**Finding the strain along [110] under uniaxial stress for a target uniaxial stress in LiHg (CsCl type)**

At which strain along [110] under uniaxial stress does the uniaxial stress of LiHg (CsCl type) reach 0.40 GPa, within 0.08 GPa? We answer this with PBE calculations in SIESTA 5.4.2. Settings available for runs: -1.5, -0.75, +0.75 and +1.5 %. Intermediate values are not covered.

A first run at −0.75 % yields −0.37 GPa.

More stretching needs more tensile stress. With the value so far too low, the search continues at +1.5 %, which yields 0.78 GPa.

The last two runs, joined by a straight line, point to about +0.76 %. The closest setting we can use is +0.75 %, giving 0.36 GPa.

With this result inside the tolerance, the search is complete.